## Finding a target mean nearest-neighbour distance among crystals of four elements

This search goes through 13 crystals of four elements to find one with a mean nearest-neighbour distance of 2.1522 Å within 0.0300 Å. Candidates are calculated one by one using PET-OMat-S in UPET 0.3.1.

For every candidate, the mean atomic mass is known beforehand and listed here.

\begin{tabular}{lr}
\hline
candidate & mean atomic mass (u) \\
\hline
HfVAsP (Imm2) & 83.83 \\
In2BSb2As (I-4m2) & 93.15 \\
MnFeNi2Pt4 (I4/mmm) & 126.06 \\
ZnBeCd2Se4 (Pmm2) & 76.89 \\
HfAg2WO6 (C2) & 67.41 \\
Ga3BSb4N8 (Pm) & 51.19 \\
Fe2CoNi3Pt2 (Pmm2) & 92.11 \\
MgZnSeS (P3m1) & 50.18 \\
Hf2Ti2VSi3 (Pm) & 73.49 \\
MnAlCoCu (P4mm) & 51.10 \\
NbW4Si7Ge3 (Cm) & 82.85 \\
HfTi3CN3 (R3m) & 47.02 \\
Al4SeC2S (I-4) & 30.37 \\
\hline
\end{tabular}

Within crystals of four elements, earlier results link the two properties. Crystals with a higher mean atomic mass mostly have a larger mean nearest-neighbour distance, and we pick the next candidate with this in mind.

We start with Hf2Ti2VSi3, which gives 2.5555 Å.

Too high. We pick Al4SeC2S, whose mean atomic mass is lower at 30.37 u, and obtain 2.0923 Å.

A linear estimate from the last two results points to a mean atomic mass of roughly 35.95 u. The closest candidate left is HfTi3CN3, at 47.02 u, which gives 2.1629 Å.

This is the crystal we were looking for, so the search stops here.